Finding the biaxial strain in the (001) plane that gives Pb8SeS7 (P2/m) a chosen density

PBEsol calculations in VASP 6.6.1 are used to find the biaxial strain in the (001) plane at which the density of Pb8SeS7 (P2/m) equals 7.92 g/cm³ to within 0.01 g/cm³. Runs are available at -1.5, -0.75, 0, +0.75 and +1.5 % and at no other settings.

The first run, at -0.75 %, gives 7.87 g/cm³.

The value obtained so far is too low. Since stretching a crystal usually lowers its density, the next run uses -1.5 %, which gives 7.92 g/cm³.

With this result inside the tolerance, we stop after two runs.